**The formation energy across crystals that contain indium and the search for a desired value**

Calculations with VASP, using PBEsol, are performed candidate by candidate in order to find which of 11 crystals that contain indium has a formation energy of -0.267 eV/atom, within 0.060 eV/atom. For each candidate the mean nearest-neighbour distance has been computed before, and the results are set out here.

| candidate | mean nearest-neighbour distance (Å) |
|---|---|
| In2MoO6 (P-31m) | 1.98 |
| Sc2InP3 (P-6m2) | 2.66 |
| Al4GaIn5Sb10 (Pm) | 2.70 |
| GaIn3Te3Se (Cm) | 2.92 |
| InAgS2 (P-4m2) | 2.49 |
| GaInTeSe (Ima2) | 2.69 |
| ScAlIn2N4 (P2/m) | 2.19 |
| TaInSeS (Pmm2) | 2.59 |
| AlGaIn2Te2Se2 (C2) | 2.68 |
| Ta2InCuO6 (R32) | 2.07 |
| YSc4AlIn2N8 (Pm) | 2.21 |

For crystals that contain indium, previous results indicate that the formation energy tends to be higher when the mean nearest-neighbour distance is larger. This tendency informs which candidate is tried. Starting with ScAlIn2N4, one obtains a formation energy of -0.680 eV/atom. Being too low, the result points towards a larger mean nearest-neighbour distance. The choice falls on InAgS2 (2.49 Å), which gives -0.422 eV/atom. Of the candidates not yet calculated, Sc2InP3, with a mean nearest-neighbour distance of 2.66 Å, lies nearest to the linear estimate of 2.67 Å. It gives -0.869 eV/atom. The calculation for Sc2InP3 runs counter to the rule of thumb and takes the result further from the target. Clearly, the mean nearest-neighbour distance is not the whole story, and the search continues. As the result falls short of the target, the next candidate should have a larger mean nearest-neighbour distance. GaIn3Te3Se, with 2.92 Å, yields -0.296 eV/atom. As the value lies within the tolerance of the target, this crystal is the one sought, found after four runs.